Finding the biaxial strain in the (100) plane that gives Pt4SiGe3 (Pm) a chosen in-plane stress

Using MACE-MPA-0 in MACE, we look for the biaxial strain in the (100) plane that brings the in-plane stress of Pt4SiGe3 (Pm) to 3.0 GPa, with a tolerance of 0.3 GPa. The available settings are limited to -2, -1, +1 and +2 %.

At −2 %, the first calculation yields −3.5 GPa.
Our current value is too low, and more stretching needs more tensile stress. The search therefore moves to +1 %, which gives 1.6 GPa.
Drawing a straight line through the last two results, we expect the target near +1.8 %. We take the closest available setting, +2 %, and get 3.1 GPa.
This is close enough to the target, and no further runs are needed.